Finding the share of Br replaced by I at which CsPbBr3 (cubic perovskite) reaches a target volume per atom

The task is to tune the share of Br replaced by I for CsPbBr3 (cubic perovskite) until its volume per atom is 43.2 Å³, give or take 0.5 Å³. Each run is an r2SCAN calculation in VASP. Only 0, 16.7, 66.7, 83.3 and 100 % can be used as settings.

Starting at 100 % gives 50.9 Å³.

The first run used the setting at one end of the range, and its value came out too high. Only settings on one side remain, so 66.7 % is next. It gives 47.8 Å³.

From the last two runs, a linear estimate gives about 17 %. The closest setting we can use is 16.7 %. This gives 43.3 Å³.

The tolerance is met, and no further run is needed.

Below are all the runs from above. They appear in the order in which they were made.

| share replaced (%) | volume per atom (Å³) |
|---|---|
| 100 | 50.9 |
| 66.7 | 47.8 |
| 16.7 | 43.3 |